Memo: biaxial strain in the (001) plane needed to reach a target maximum zone-centre phonon frequency without LO shift for HfS3 (P2_1/m)

Question: at which biaxial strain in the (001) plane does the maximum zone-centre phonon frequency without LO shift of HfS3 (P2_1/m) reach 511.37 cm⁻¹, within 0.60 cm⁻¹? Calculations with PBE+D3(BJ) in VASP are used to answer it. Runs are available only at 0, +1.5, +3 and +4.5 %.

Run 1 was made at 0 % and gave 506.41 cm⁻¹. Too low at the extreme setting means every candidate left lies on one side of it. The next run uses +1.5 % and returns 511.29 cm⁻¹. This lies within tolerance of the target of 511.37 cm⁻¹, and the search ends after two runs.